Calculations with PBE+D3(BJ) in VASP were used to find the pressure at which AlAuCl4 (C2/m) has a mean nearest-neighbour distance of 2.387 Å, within 0.001 Å. Calculations are available only at 0, 1, 2, 3 and 4 GPa.

We started at 0 GPa and obtained 2.393 Å. So far the result is too high. It is known that pressure usually brings the atoms closer together. The search therefore moves to 1 GPa. There the value is 2.387 Å. This meets the tolerance. In total, the search required two runs.